Which biaxial strain in its plane gives VReS4 (single layer) a mean nearest-neighbour distance of 2.3424 Å, within 0.0010 Å? This is determined with PBEsol in GPAW 26.7.0. The available settings are limited to -2, -1, 0, +1 and +2 %.

A first run at 0 % yields 2.3351 Å. The value so far is too low. Since stretching a crystal usually moves its atoms apart, the next run uses +2 %, which gives 2.3504 Å. A linear estimate through the last two results gives about +1.0 %. Nearest available is +1 %: 2.3425 Å. This is within the tolerance. The search is complete after three runs.